Suppose we need the density of ZnHgSe2 (P3m1) to be 7.02 g/cm³, within 0.01 g/cm³. We find the strain along [1-100] under uniaxial stress that achieves this by calculating with Stillinger-Weber in LAMMPS 22 Jul 2025 at one setting after another. Keep in mind that the search is limited to the settings -2.4, -1.2, 0, +1.2 and +2.4 %, because runs can only be carried out at these.

The first run, at 0 %, gives 6.96 g/cm³. The result so far is too low. Since stretching a crystal usually lowers its density, the next setting should lie on the side that corrects this, so we ran −1.2 %, which gave 6.99 g/cm³. A linear estimate from the last two runs puts the target at roughly −2.4 %. The nearest setting available is −2.4 %, and the run there yields 7.02 g/cm³. The value is within the tolerance, which completes the search after three runs.